## Picking a crystal from crystals of the Cu3Au type to match a set maximum atomic spin moment

Problem: which of 11 crystals of the Cu3Au type has a maximum atomic spin moment of 6.920 μB, within 0.100 μB? I calculate the maximum atomic spin moment with PBEsol in the unnamed code, one candidate at a time. For each candidate I already know the volume per atom from earlier calculations:

\begin{tabular}{lr}
\hline
candidate & volume per atom (Å³) \\
\hline
Co3W & 11.2 \\
GdIn3 & 24.1 \\
InNi3 & 12.5 \\
Mg3Mn & 19.2 \\
TmMg3 & 25.4 \\
AgRu3 & 14.1 \\
AlNi3 & 10.9 \\
Mn3Fe & 10.3 \\
CuRu3 & 13.0 \\
MnAl3 & 13.9 \\
MnZn3 & 13.0 \\
\hline
\end{tabular}

Among crystals of the Cu3Au type, a larger volume per atom has mostly gone with a larger maximum atomic spin moment in earlier results, and this guides my choice.

The first candidate is CuRu3. Its maximum atomic spin moment is 0.410 μB. The value is too low, so the next candidate is GdIn3, with a larger volume per atom of 24.1 Å³. It yields 6.973 μB. This is the crystal I was looking for, found after two runs.